Among 11 point defects in crystals that contain gallium, one with a defect formation energy of 2.213 eV, within 0.100 eV, is sought. Each candidate gets a separate PET-OMAD-S+D3(BJ) calculation in UPET 0.3.1.

The table lists the maximum shift of a host atom for each candidate, taken from earlier calculations.

| candidate | crystal structure | defect | max. shift of a host atom (Å) |
|---|---|---|---|
| YSc4GaN6 | P2/m | N vacancy (site 1 of 4), cell of 23 atoms | 0.210 |
| AlGa2InO6 | R3 | In-on-Al antisite, cell of 40 atoms | 0.226 |
| AlGa2As3 | Cm | Ga-on-Al antisite (site 1 of 2), cell of 24 atoms | 0.004 |
| Al3Ga2Sb5 | R3m | Al vacancy (site 1 of 3), cell of 29 atoms | 0.639 |
| AlGaInP3 | Imm2 | Al interstitial, cell of 31 atoms | 0.128 |
| GaCuSe2 | I-42d | Se vacancy, cell of 31 atoms | 0.623 |
| AlGa2InS6 | R3 | In interstitial, cell of 31 atoms | 0.497 |
| AlGaInSb3 | P3m1 | Al-on-Ga antisite, cell of 24 atoms | 0.014 |
| Ga2SbAs | P-4m2 | As vacancy, cell of 31 atoms | 0.579 |
| GaSb | wurtzite | Ga-on-Sb antisite, cell of 36 atoms | 0.202 |
| AlGa2AsP2 | P3m1 | Al-on-Ga antisite (next to 3 As and 1 P), cell of 24 atoms | 0.013 |

Among point defects in crystals that contain gallium, earlier results link a larger maximum shift of a host atom to a higher defect formation energy in most cases. The search uses this.

The first run, on the N vacancy in YSc4GaN6, yields 3.026 eV.

This is too high, so the next candidate has a smaller maximum shift of a host atom: the Al-on-Ga antisite in AlGaInSb3, at 0.014 Å. It gives 0.058 eV.

By a linear estimate from the last two results, the target lies near a maximum shift of a host atom of 0.156 Å. The closest candidate left is the Al interstitial in AlGaInP3 (0.128 Å), which yields 2.146 eV.

That matches the target of 2.213 eV, so this is the crystal sought. The search ends after three runs.